Screening crystals that contain indium for a target mean nearest-neighbour distance

We look among 16 crystals that contain indium for one with a mean nearest-neighbour distance of 2.7629 Å, within 0.0300 Å. The mean nearest-neighbour distance is calculated for one candidate at a time, with PBEsol in CP2K. The mean atomic mass is known for every candidate. It is listed below.

| candidate | structure | mean atomic mass (u) |
|---|---|---|
| Ga2In5Sb7 | R3m | 112 |
| InF3 | R-3c | 43 |
| Al2In2SbAsP2 | Pmm2 | 68 |
| Al2In5As5P2 | R3m | 76 |
| Al2GaInAs3P | Amm2 | 62 |
| AlGaIn2P4 | P3m1 | 56 |
| SrAl2InSb | P3m1 | 76 |
| CaIn2 | cubic Laves | 90 |
| Al8In2SbAs4P5 | Cm | 51 |
| InTlSeS | R3m | 108 |
| Li2AlInTe4 | I-4 | 83 |
| InAgTeO | P3m1 | 92 |
| ZnIn2Pd | Pmm2 | 100 |
| LaAl2InO6 | R32 | 40 |
| AlInAsP | I2_12_12_1 | 62 |
| AlInSe2 | P4/mmm | 75 |

For crystals that contain indium, mean atomic mass and mean nearest-neighbour distance mostly rise together in earlier results. A higher mean atomic mass therefore suggests a larger mean nearest-neighbour distance. For InTlSeS, the first candidate, the mean nearest-neighbour distance is 2.8210 Å. Too high, so a crystal with a lower mean atomic mass is tried: ZnIn2Pd, at 100 u, which gives 2.7640 Å. This crystal is the one sought, and the search stops.